The question here is at which biaxial strain in the (001) plane the mean nearest-neighbour distance of Si2GeN4 (Pm) reaches 1.7618 Å, within 0.0008 Å, and we answer it with PBE calculations in VASP. What we have to work with is a fixed set of settings, namely 0, +1, +2 and +3 %.

We start at 0 %, which gives 1.7572 Å. The value so far is too low, and since stretching a crystal usually moves its atoms apart, the next setting to try is +1 %, which gives 1.7622 Å. That is close enough, and with two runs made the search is finished. Between the runs, an interpolation puts the exact value of 1.7618 Å at about +0.92 %.